Which of 9 crystals of three elements has a minimum direct gap of 1.03 eV, to within 0.20 eV? The minimum direct gap is calculated for one candidate at a time, with GLLB-SC in GPAW. Each crystal structure was first relaxed with HSE06, and the calculations were then performed on the relaxed structures.

The following table gives the known mean atomic mass for each candidate.

| candidate | structure | mean atomic mass (u) |
|---|---|---|
| InCuTe2 | I-42d | 108.4 |
| SrZrN2 | R-3m | 51.7 |
| Ge2Bi2Te5 | Cm | 133.5 |
| Ba2SnO4 | I4/mmm | 65.3 |
| KTaO3 | cubic perovskite | 53.6 |
| HfTiO4 | I-4m2 | 48.4 |
| Ge2Bi2S5 | Cm | 80.4 |
| Ag2SiSe3 | Cmc2_1 | 80.1 |
| Al3InP4 | Amm2 | 40.0 |

Earlier results for crystals of three elements show that those with a higher mean atomic mass mostly have a smaller minimum direct gap, and we use this to guide the choice.

The first candidate is KTaO3, whose minimum direct gap comes out at 4.99 eV. Too high. A higher mean atomic mass should help, so InCuTe2 is next, with a mean atomic mass of 108.4 u. It gives 0.70 eV. The value lies below the target, and the next choice is therefore Ge2Bi2S5, with a lower mean atomic mass of 80.4 u. Its result is 1.38 eV. Over three runs, no crystal matched. Taking the results and the search rule together, the mean atomic mass of the crystal sought ought to lie between 80.4 u and 108.4 u. No candidate left untried has a value in that range, so the search ends here. The best result was 0.70 eV, for InCuTe2.